We look for the biaxial strain in the (001) plane that brings the minimum direct gap of SiGe2SnO8 (C2/m) to 3.64 eV, within 0.02 eV, using HSE06@PBE calculations in GPAW. All calculations use structures relaxed earlier with r2SCAN. The accessible settings are limited to -1, -0.5, 0, +0.5 and +1 %.

Starting at 0 %, the result is 3.83 eV. The result exceeds the target. A second run, at -0.5 %, shows the direction and gives 3.92 eV. A straight line through the last two runs reaches the target at about +1.06 %. The nearest available setting is +1 %, which gives 3.64 eV. This matches the target of 3.64 eV within the tolerance, so the search ends after three runs.